The target is a formation energy of -3.0425 eV/atom, with a tolerance of 0.1000 eV/atom. There are 16 crystals that contain yttrium to choose from. Each formation energy comes from an LDA calculation in GPAW.

Earlier calculations give the mean nearest-neighbour distance for every candidate. They are listed here.

| candidate | structure | mean nearest-neighbour distance (Å) |
|---|---|---|
| YAlO3 | cubic perovskite | 1.975 |
| YAl2 | cubic Laves | 2.892 |
| Y6GaPbB2 | P4/mmm | 2.639 |
| YRh3B | Pm-3m | 2.232 |
| KYNb2O6 | I-42m | 2.090 |
| Y4O | Pm-3m | 2.606 |
| YCdPb | half-Heusler | 2.959 |
| YAlRh3 | cubic perovskite | 2.394 |
| YInAg2Te4 | P222_1 | 2.743 |
| YTiGe | P4/nmm | 2.768 |
| YScGa10Pt2 | Pmmm | 2.615 |
| Y4P3S | Pm-3m | 2.759 |
| LaYN2 | P4/mmm | 2.515 |
| YNbC2 | R-3m | 2.279 |
| YInO3 | R32 | 2.152 |
| YRu2Si2 | I4/mmm | 2.499 |

Among crystals that contain yttrium, a larger mean nearest-neighbour distance usually goes with a higher formation energy. The search uses this to pick the next candidate. First, YRh3B is calculated. It gives -0.7750 eV/atom. This lies above the target. Next is YAlO3, whose mean nearest-neighbour distance is smaller, at 1.975 Å. Its result is -3.6065 eV/atom. From a straight line through the last two results, the mean nearest-neighbour distance should be about 2.026 Å. KYNb2O6, with 2.090 Å, is the nearest one left. It gives -3.0607 eV/atom. The result is within the tolerance of the target. This crystal is the answer, found after three runs.